# Selecting from crystals that contain aluminium a crystal with a chosen band gap

Among 10 crystals that contain aluminium, we look for one whose band gap is 2.247 eV, to within 0.090 eV. Each candidate is calculated in turn with PW91, using SIESTA. The table below lists the mean nearest-neighbour distance of each candidate, as known from earlier calculations.

| candidate | structure | mean nearest-neighbour distance (Å) |
|---|---|---|
| Al3Sb2N | I-4m2 | 2.369 |
| AlIn3BiAs3 | Amm2 | 2.670 |
| YAlIn2N4 | R-3m | 2.294 |
| YAl2InN4 | Cmmm | 2.250 |
| Al2InAsP2 | P3m1 | 2.451 |
| Sc5Al2N7 | I-4m2 | 2.042 |
| ScZnAlPd | F-43m | 2.764 |
| La2AlAgAu4 | R-3m | 2.856 |
| Lu2YAlO6 | R32 | 1.992 |
| GaAlP2 | P3m1 | 2.393 |

Among crystals that contain aluminium, a larger mean nearest-neighbour distance has mostly gone together with a smaller band gap in earlier results, and the search makes use of this.

1. The search starts with AlIn3BiAs3. Its band gap is 0.000 eV.
2. To bring the value up, we move to a smaller mean nearest-neighbour distance and take Lu2YAlO6, at 1.992 Å. The calculation gives 2.770 eV.
3. Joining the last two results by a straight line, we expect the target at a mean nearest-neighbour distance of about 2.120 Å. Among those left, Sc5Al2N7 (2.042 Å) is nearest and gives 1.922 eV.

At this point the search ends without a match. The results so far, together with the rule that guided the search, indicate that the crystal we want should have a mean nearest-neighbour distance between 1.992 Å and 2.042 Å. None of the untried candidates falls in that range. The closest result came from Sc5Al2N7, at 1.922 eV.